For CoNi2RuSi8 (P2/m), at which biaxial strain in the (001) plane does the volume per atom come to 14.063 Å³ within 0.040 Å³? This is settled by PBE calculations in VASP 6.6.1. We can run at -2.4, -1.2, 0, +1.2 and +2.4 % and at no other settings.

First run at 0 %: 13.668 Å³.

+2.4 % was chosen next because stretching a crystal usually gives it more volume and the last value was too low. It comes out at 14.050 Å³.

Inside the tolerance, so no further runs are needed. Two runs in all.